Goal: a transverse strain of 0.6 % (within 0.1 %) for WPbSe2S2 (P2/m), to be reached by adjusting the strain along [001] under uniaxial stress. All runs used rev-vdW-DF2 in VASP. Runs were possible only at -1.6, -0.8, +0.8 and +1.6 %.

The first run, at +0.8 %, gave -0.4 %.

So far the result was too low. It is known that a crystal that is stretched in one direction usually shrinks across it. On that basis -1.6 % was chosen next. It gave 0.6 %.

The result lay within the tolerance, so the search stopped there.